# Finding the biaxial strain in the (0001) plane that gives Al2O3 (R-3c) a chosen minimum direct gap

We look for the biaxial strain in the (0001) plane at which the minimum direct gap of Al2O3 (R-3c) reaches 6.928 eV, within 0.020 eV, using EV93 in VASP 6.6.1. Before these calculations, the crystal structures were relaxed with HSE06. The available settings are -2.25, -1.5, -0.75 and 0 %, and runs are limited to these.

We start at 0 % and obtain 6.679 eV. Because the first run already sat at one end of the range and came out too low, the search can only move to one side. With -0.75 %, the result is 6.850 eV. Still short of the target, though in the right direction, we continue to -1.5 % and get 6.974 eV. Among the available settings, none meets 6.928 eV within the tolerance. The two neighbours -1.5 % and -0.75 % enclose it, with -1.5 % closest at 6.974 eV. Linear interpolation between their results gives about -1.22 %.